The question was at which biaxial strain in the (001) plane the density of ZrHfO4 (P-4m2) reached 8.52 g/cm³, within 0.02 g/cm³. We answered it with PBEsol calculations in SIESTA 5.4.2. The answer had to come from runs at -1.2, 0, +1.2 and +2.4 %. Those were the only settings allowed.

We started at +2.4 %. The result was 8.06 g/cm³. Stretching a crystal usually lowers its density. The value so far was too low, so this fixed the side to search. We ran 0 % and obtained 8.37 g/cm³. We drew a straight line through the last two results. It hit the target near −1.2 %. We ran the closest setting, −1.2 %, and got 8.53 g/cm³. This was within the tolerance. The search stopped.